Calculations with r2SCAN in VASP were used to find at which strain along [0001] under uniaxial stress the density of Ge3Sn (P6_3mc) came to 5.47 g/cm³, within 0.01 g/cm³. The runs were restricted to the following settings: -3, -1.5, 0, +1.5 and +3 %.

The first run, at +3 %, gave 5.31 g/cm³. It was known that stretching a crystal usually lowers its density. As the value was too low, 0 % was chosen next, and it gave 5.41 g/cm³. From the last two runs, a linear estimate placed the target at roughly -1.8 %. The nearest setting available was -1.5 %, which gave 5.47 g/cm³. This lay within the tolerance, and no further settings were tried.